Target for Pt (fcc): a mean nearest-neighbour distance of 2.7270 Å, within 0.0010 Å. I vary the thickness of a film with (001) faces and calculate each setting with PBEsol in VASP 6.6.1. My calculations are restricted to 5.9, 9.8, 13.7 and 17.6 Å, so the answer has to come from those runs.

First run at 13.7 Å: 2.7468 Å. Too high, and the direction is unknown after one run. Second run at 17.6 Å: 2.7500 Å.

Wrong direction. Next run at 9.8 Å, on the other side: 2.7386 Å. Still short of the target in the same direction, so next is 5.9 Å. Result: 2.7271 Å. That is inside the tolerance, and I need no further runs.